Of 13 crystals of space group Imm2, one is sought whose minimum direct gap comes to 0.8 eV, within 0.1 eV. Each candidate is calculated in turn with r2SCAN+rVV10 in VASP. Structural relaxation preceded these calculations and used PBE.

The mean atomic mass of each candidate is already known:

| candidate | mean atomic mass (u) |
|---|---|
| MgZnCdO3 | 41.7 |
| Na4P3Br3 | 42.5 |
| LuAlGaN3 | 52.3 |
| Ga3SbAs2 | 80.1 |
| In2Se3 | 93.3 |
| Ge2N2O | 37.9 |
| YGaInN3 | 52.6 |
| Mg2HgTe3 | 105.3 |
| ScAlGaN3 | 30.6 |
| Ga3SbP2 | 65.5 |
| YAlGaN3 | 37.9 |
| AlGa2Sb2As | 80.8 |
| ScSbTeS2 | 71.7 |

Earlier results for crystals of space group Imm2 show that those with a higher mean atomic mass mostly have a smaller minimum direct gap. This guides the choice among the candidates.

1. For the first candidate, Ga3SbAs2, the minimum direct gap comes out as 0.1 eV.
2. Too low, so the search moves to a lower mean atomic mass. The choice is Ga3SbP2, with 65.5 u, which gives 0.8 eV.

The result lies within the tolerance, so this crystal is the one sought. The search took two runs.